Locating a target work function within a set of films that contain tin

The aim was to identify, among 11 films that contain tin, a crystal whose work function is 4.17 eV to within 0.04 eV, with each candidate calculated in turn by WC in SIESTA 5.4.2. The following table collects the mean nearest-neighbour distances of the candidates, which are known from earlier calculations.

```
candidate,crystal structure,film,mean nearest-neighbour distance (Å)
Cu2SnTe3(010),Imm2,12.9 Å,2.58
In2CdSn3(010),–,"10 Å, Cd at the surface",3.10
InSn(010),–,"10 Å, In at the surface",3.20
Cs2BaZn6Sn6(100),–,"7 Å, Cs at the surface",2.89
Si3Sn3S2O10(010),–,"10 Å, S at the surface",1.90
In2TlSn3(010),–,"10 Å, Tl at the surface",3.21
Rb2BaZn6Sn6(100),–,"7 Å, Rb at the surface",2.89
Ag3Sn(0001),P6_3/mmc,4.7 Å,2.95
InCu2Au3Sn6(110),–,"7 Å, Cu at the surface",2.82
AgPd2Sn(100),–,"7 Å, Pd at the surface",2.79
AgAu2Sn(100),–,"7 Å, Au at the surface",2.91
```

For films that contain tin, earlier results indicate that the work function is mostly smaller where the mean nearest-neighbour distance is larger. We use this to guide the choice.

1. The search starts with AgPd2Sn(100), which yields a work function of 4.52 eV.
2. Being too high, this led us to a candidate with a larger mean nearest-neighbour distance, namely Ag3Sn(0001) (2.95 Å), for which the calculation gives 4.38 eV.
3. A linear estimate from the last two results places the target near a mean nearest-neighbour distance of 3.19 Å. The closest remaining candidate is InSn(010), with 3.20 Å. It gives 3.87 eV.
4. On a linear estimate from the two most recent results, the target corresponds to a mean nearest-neighbour distance near 3.05 Å. The closest remaining candidate is In2CdSn3(010), at 3.10 Å. Its result is 3.90 eV.

The search therefore concludes without finding a suitable crystal. According to the guiding rule and the values obtained so far, the mean nearest-neighbour distance of the wanted crystal should lie between 2.95 Å and 3.10 Å, but every untried candidate lies outside this window. The nearest value, 4.38 eV, was found for Ag3Sn(0001).